The question was which of 10 crystals with the rock-salt structure that contain selenium had a shear modulus of 35.31 GPa, within 0.80 GPa. The shear modulus was calculated with PET-OMAD-S in UPET 0.3.1, one candidate at a time. The table below lists the volume per atom of the candidates, taken from earlier calculations.

| candidate | volume per atom (Å³) |
|---|---|
| MgSe | 20.196 |
| GeSe | 21.498 |
| NiSe | 14.679 |
| PtSe | 17.693 |
| SnSe | 26.283 |
| SrSe | 29.750 |
| ScSe | 19.639 |
| BaSe | 35.311 |
| PbSe | 28.434 |
| YSe | 23.022 |

The selection was guided by earlier results for crystals with the rock-salt structure that contain selenium, in which the shear modulus was mostly lower where the volume per atom was larger. The first candidate was BaSe, whose shear modulus came out at 20.59 GPa. The result fell short of the target, and a candidate with a smaller volume per atom was chosen, SnSe at 26.283 Å³. This gave 22.55 GPa. The value lay below the target. The next candidate therefore had a smaller volume per atom: PtSe, with 17.693 Å³, which gave 29.10 GPa. Since the result was too low, the search moved to NiSe, a crystal with a smaller volume per atom of 14.679 Å³. Its value was 35.27 GPa. It was thus the crystal that had been looked for, with a result matching the target of 35.31 GPa.